### On the choice of biaxial strain in the (0001) plane that gives PtSe2 (CdI2 type) a desired Fermi velocity

We ask what biaxial strain in the (0001) plane brings the Fermi velocity of PtSe2 (CdI2 type) to 4.710 ×10⁵ m/s, allowing a deviation of 0.010 ×10⁵ m/s. The answer is sought through calculations with LDA in GPAW 26.7.0. The geometries on which these values rest were obtained earlier by relaxation with PBE+D3(BJ). The calculations, however, can be carried out only at the settings -2, -1, 0 and +1 %, and the answer must therefore be sought among these values.

A first calculation at 0 % yields 4.681 ×10⁵ m/s. The value is below the target, and a single run leaves open which way to go. A further run is therefore made at -1 %, with the result 4.608 ×10⁵ m/s. Since the last change took the result further from the target, the next setting, +1 %, lies on the opposite side. It yields 4.734 ×10⁵ m/s. No available setting gives a result within the tolerance. The target 4.710 ×10⁵ m/s falls between the results for the neighbouring settings 0 % and +1 %, yet both remain too far from it. Of these, +1 % comes closest, at 4.734 ×10⁵ m/s. Interpolating linearly between them, the target would be reached near +0.5 %.